This search covers 11 crystals that contain aluminium. The target is a minimum direct gap of 1.515 eV, with a tolerance of 0.200 eV, and I calculate the candidates singly with r2SCAN in GPAW.

The mean atomic mass of each candidate is already known and is listed below.

| candidate | structure | mean atomic mass (u) |
|---|---|---|
| AlGa2P2N | Imm2 | 40.40 |
| AlIn7As8 | Pmm2 | 89.38 |
| NbAlO4 | I-4m2 | 30.65 |
| Mg3Sc2Al3InO12 | Cm | 26.22 |
| ScNb2AlO8 | Cm | 32.15 |
| AlPO4 | P6_422 | 20.33 |
| ZnAl2S4 | spinel | 35.37 |
| ScAl2InO6 | R3 | 30.97 |
| AlAgW2O8 | P2/c | 52.54 |
| Al2GaSb2As | P3m1 | 73.69 |
| AlInAsP | Pm | 61.92 |

Earlier results for crystals that contain aluminium show that those with a higher mean atomic mass mostly have a smaller minimum direct gap, and I used this to guide my choice. Starting with AlPO4, I get 6.304 eV for the minimum direct gap. The value is above the target. I therefore chose Al2GaSb2As, with its higher mean atomic mass of 73.69 u, and got 0.660 eV. A straight line through the last two results puts the target at a mean atomic mass of about 65.61 u. Of the remaining candidates, AlInAsP comes nearest (61.92 u), and it gives 1.476 eV. I therefore ended the search here, since this is the crystal I set out to find.